### A crystal with a wanted minimum direct gap among crystals of space group I4/mmm

The task is to find, among 9 crystals of space group I4/mmm, a crystal whose minimum direct gap is 0.82 eV within 0.20 eV. Each candidate is computed in turn with HSE03 in VASP. The crystal structures used here had previously been relaxed with r2SCAN.

We start from the mean atomic mass, which is known for all candidates:

```
candidate   mean atomic mass (u)
Na3ScI4F2                  65.95
Na3ScBr4F2                 47.15
Pb3Te2S                   151.48
Na2PdI6                   101.53
Li2PdI6                    97.97
Na3ScCl4F2                 29.37
Sr2TiO4                    41.01
Sc3InN4                    38.21
Sr2HfO4                    59.68
```

Among crystals of space group I4/mmm, earlier results show that the minimum direct gap is mostly smaller where the mean atomic mass is higher. This rule guides the search.

The first candidate is Na3ScCl4F2, whose minimum direct gap comes out as 5.53 eV. To bring the value down, Na2PdI6 is calculated (mean atomic mass 101.53 u, higher): 0.97 eV. Here we have found the crystal in question, and no further run is needed.